The aim is a crystal with a band gap of 0.924 eV, within 0.100 eV, chosen from 14 crystals of space group C2/m. Candidates are calculated one by one with r2SCAN in the unnamed plane-wave code. For each candidate the formation energy is already available from earlier calculations. I list them here.

\begin{tabular}{lr}
\hline
candidate & formation energy (eV/atom) \\
\hline
Ag2Mo3 & 0.5078 \\
Zn2Cd2SiGeS8 & -0.5844 \\
Al5Cu & -0.0212 \\
Mg2SiGeO6 & -2.5074 \\
Nb2Mo3 & -0.0908 \\
YSc2N3 & -2.0683 \\
Cu5Ir & 0.0547 \\
Sr4AlSbO8 & -2.8556 \\
CdPbS2 & -0.6950 \\
Cd4PbTe5 & -0.4298 \\
Fe4Ni3 & 0.0589 \\
Ca3ZrHf2N6 & -1.8020 \\
Sc4Al3N7 & -1.7819 \\
LuGaO3 & -2.9650 \\
\hline
\end{tabular}

Earlier results tell me that, for crystals of space group C2/m, the band gap mostly goes down when the formation energy goes up. This guides which candidate I try next.

Starting with Nb2Mo3, I get 0.000 eV. That is too low, so I turn to a crystal with a lower formation energy: CdPbS2, at -0.6950 eV/atom. It gives 0.988 eV. The result lies within the tolerance of the target, which makes this the crystal I wanted.